We go through 11 crystals that contain magnesium one at a time, computing the cohesive energy with AFQMC in the unnamed plane-wave code, until one lands within 0.07 eV/atom of 3.22 eV/atom. Before these calculations, another method, r2SCAN, relaxes the crystal structures. The table below gives the mean atomic mass, known in advance, for each candidate.

```
candidate    structure  mean atomic mass (u)
MgSe         NiAs type                  51.6
SrMg2O3           Immm                  30.7
MgSe          wurtzite                  51.6
MgAs2O6           C2/m                  30.0
MgCdSeS           Pmm2                  61.9
MgZnO2           P-4m2                  30.4
MgSe       zinc blende                  51.6
Mg2PN3          Cmc2_1                  20.3
SrMgC4            Cmmm                  26.7
MgC2              C2/m                  16.1
CaMgC4            Cmmm                  18.7
```

Within crystals that contain magnesium, earlier results show that a higher mean atomic mass mostly means a lower cohesive energy. The search relies on this rule for these crystals only.

1. MgSe (NiAs type) goes first, with a cohesive energy of 3.60 eV/atom.
2. That is too high, so we move to a crystal with a higher mean atomic mass: MgCdSeS, at 61.9 u. It gives 3.25 eV/atom.

MgCdSeS meets the target with 3.25 eV/atom. The search ends after two runs.